To find which of 11 crystals that contain phosphorus comes within 7.00 GPa of an elastic constant C11 of 79.70 GPa, I ran SevenNet-0 in SevenNet for one candidate at a time. Earlier calculations already give the formation energy of every candidate. They are listed below.

```
candidate     structure  formation energy (eV/atom)
In5As4P             I-4                      −0.225
SmB5P              P4mm                      −0.401
Co2P       antifluorite                      −0.573
Ga5AsP4           I-4m2                      −0.409
Ga5SbP2N2           R3m                      −0.093
BaFe2AsP           I4mm                      −0.748
AlP         zinc blende                      −0.654
Al2AsP             P3m1                      −0.566
Al2PN              R-3m                      −0.531
In3Sb2P          I4/mmm                       0.020
Ga2AsP              R3m                      −0.380
```

Among crystals that contain phosphorus, a higher formation energy has mostly gone with a lower elastic constant C11 in earlier results. That guided the choice here. SmB5P comes first. The calculation gives 255.85 GPa. Above the target. In3Sb2P has a higher formation energy, 0.020 eV/atom, and gives 74.58 GPa. In3Sb2P gives 74.58 GPa, which meets the target. The search took two runs.